### Determination of the biaxial strain in the (001) plane at which Al2GeSe (I-42d) attains a prescribed volume per atom

Calculations with PBEsol, performed with VASP 6.6.1, are used to establish at which biaxial strain in the (001) plane the volume per atom of Al2GeSe (I-42d) comes to 23.430 Å³ within 0.030 Å³. The settings open to calculation are restricted to -2.4, -1.6, -0.8 and 0 %.

The starting point is −2.4 %, for which 23.030 Å³ is found.
Because the current result is too low and stretching a crystal usually gives it more volume, the search proceeds to −1.6 %. The value found there is 23.236 Å³.
From a straight line through the two most recent results, the target is expected at about −0.85 %. At −0.8 %, the closest setting available, 23.438 Å³ is obtained.
The tolerance is thereby met, and no further runs are needed.